Search over shear strain between [001] and [110] for a target minimum direct gap in TiCoAs (half-Heusler)

At what shear strain between [001] and [110] does the minimum direct gap of TiCoAs (half-Heusler) come to 1.989 eV, within 0.005 eV? To answer this, we carried out PBEsol calculations with CP2K 2026.2. Runs could be performed only at 0, +1.5, +3 and +4.5 %.

At 0 %, the first calculation yields 2.093 eV. Because the first run was made at an extreme setting and its value came out too high, the search can move in one direction only. With +1.5 %, the result is 2.091 eV.

The value approached the target without reaching it, so the next run is further along, at +4.5 %. This yields 1.986 eV. This value is close enough to the target of 1.989 eV, and no further runs are needed. Interpolation between the runs suggests that the value equals 1.989 eV at about +4.41 %.